Finding the strain along [0001] under uniaxial stress that gives Li2NbBiO6 (R-3) the wanted band gap

At which strain along [0001] under uniaxial stress does the band gap of Li2NbBiO6 (R-3) reach 1.398 eV, within 0.005 eV? To answer this, we ran PBEsol calculations in Quantum ESPRESSO 7.5. Runs exist for -0.75, 0, +0.75 and +1.5 % and for no other settings.

The first run, at 0 %, gives 1.430 eV. This is too high. A single run can't tell us which way to move, so the next run is at +1.5 %, giving 1.366 eV. A straight line through the last two runs reaches the target at about +0.75 %. The nearest available setting is +0.75 %, which gives 1.400 eV. This is close enough to the target of 1.398 eV, and the search ends after three runs.